### Which share of Si replaced by Sn brings SiGe (wurtzite) to the wanted bulk modulus?

The task is to find the share of Si replaced by Sn that brings the bulk modulus of SiGe (wurtzite) to 80.9 GPa, within 1.0 GPa. Calculations with PBEsol in the unnamed plane-wave code answer it. We restrict the search to 0, 33.3, 50, 83.3 and 100 %, since the setup allows runs at these settings only.

The first result is 70.7 GPa, at 33.3 %. We are below the target, but one result cannot show the direction. A second run at 0 % gives 81.2 GPa. That meets the tolerance, and the search for 80.9 GPa ends here.